Selecting from crystals that contain tin by density of states near the Fermi level

This search asks which of 11 crystals that contain tin has a density of states near the Fermi level of 0.200 states/eV per atom, within 0.020 states/eV per atom. We calculate the density of states near the Fermi level with PW91 in SIESTA, one candidate at a time. All structures use geometries that PBE relaxed beforehand. The following table gives the known mean atomic mass for all candidates.

```
candidate,structure,mean atomic mass (u)
MnAlNiSn,F-43m,64.8
MnNiGeSn,F-43m,76.2
Ni3Sn,Fm-3m,73.7
MnInNiSn,F-43m,86.8
Cd2SnSe3,I4/mmm,96.7
Cu2AuSn,Ama2,110.7
MnGaNiSn,F-43m,75.5
Ge2SnPb3C2,P3m1,113.7
Sc2Ni2Sn,P4/mbm,65.2
Ti3Sn,Cmcm,65.6
ScMn5Sn2C2,I4/mmm,58.1
```

Among crystals that contain tin, a higher mean atomic mass mostly goes with a lower density of states near the Fermi level, according to earlier results. The search uses this to pick candidates.

1. The search begins with MnAlNiSn, which gives 0.616 states/eV per atom.
2. To bring the value down, the next candidate is Cd2SnSe3, with a higher mean atomic mass of 96.7 u. It gives 0.168 states/eV per atom.
3. From a straight line through the last two points, the target lies at a mean atomic mass near 94.4 u. The nearest remaining crystal, MnInNiSn at 86.8 u, returns 0.428 states/eV per atom.

The search ends without a match. The results so far and the rule that guides the search indicate that the wanted crystal should have a mean atomic mass between 86.8 u and 96.7 u, but no untried candidate falls in that range. The closest result is that of Cd2SnSe3, at 0.168 states/eV per atom.